**Finding the number of layers that gives SnF4 (I4/mmm) the electron affinity we want**

To find the number of layers at which the electron affinity of SnF4 (I4/mmm) comes to 6.8 eV (within 0.1 eV), I did a series of r2SCAN+D3(BJ) calculations with VASP 6.6.1. The setup allows runs at 1, 2, 3 and 4 layers, but not at any other setting.

First I tried 3 layers and got 7.0 eV. Since the value was too high and a single run gives no direction, I tried 1 layer next and got 6.3 eV. The target lies between the results at 1 layer and 3 layers, so I tried 2 layers, which lies between them. It gave 6.8 eV. With that, the target of 6.8 eV is met within the tolerance, and the search is done.

The table that follows lists the same runs again, in the order in which they were made.

```json
[
  {"layers": 3, "electron affinity (eV)": 7.0},
  {"layers": 1, "electron affinity (eV)": 6.3},
  {"layers": 2, "electron affinity (eV)": 6.8}
]
```